Which of 11 crystals that contain iron has a longitudinal speed of sound of 4.47 km/s, within 0.04 km/s? To answer this, the longitudinal speed of sound is calculated for one candidate at a time with EAM in LAMMPS. For each candidate, the mean nearest-neighbour distance is known from earlier calculations and is given here.

| candidate | mean nearest-neighbour distance (Å) |
|---|---|
| Fe2CoNi4Pd (Pmma) | 2.5033 |
| FeCo6Pt7 (P4/mmm) | 2.6140 |
| Fe3Ni4Pd4Pt (Pmm2) | 2.5459 |
| Fe5Ni (Cmmm) | 2.4428 |
| FeNi4Pd2Pt (P4mm) | 2.5086 |
| FeNiPt2 (P2/m) | 2.5973 |
| Fe3Co2Pd (P-3m1) | 2.4664 |
| Fe4NiPd2Pt (C2/m) | 2.5951 |
| FePdPt2 (P4/mmm) | 2.6904 |
| Fe6Co5Pt (Pmmm) | 2.4466 |
| FeAuPd6 (P4/mmm) | 2.7134 |

Guided by earlier results for crystals that contain iron, in which a larger mean nearest-neighbour distance mostly came with a lower longitudinal speed of sound, the search picks its candidates accordingly.

Calculation begins with Fe3Ni4Pd4Pt, which gives 4.67 km/s.

Because the last result is too high, Fe4NiPd2Pt is chosen next for its larger mean nearest-neighbour distance, 2.5951 Å. It yields 4.47 km/s.

In total two runs were needed to find the crystal that was looked for.